I now ask what biaxial strain in the (100) plane brings the density of HfPtSe4 (P2/m) to 8.454 g/cm³, allowing a tolerance of 0.010 g/cm³. To find out, I carried out a series of PBE+D3(BJ) calculations in VASP. Calculations are available only at the following settings: -1.6, -0.8, 0, +0.8 and +1.6 %.

A first calculation at 0 % yields 8.519 g/cm³. The search has so far produced a value that is too high. As stretching a crystal usually lowers its density, the setting to try next is +1.6 %. Its result is 8.380 g/cm³. From the last two runs, a linear estimate puts the target at roughly +0.75 %. At +0.8 %, the nearest available setting, the result is 8.447 g/cm³. With this result inside the tolerance, no further runs are needed. The search took three runs.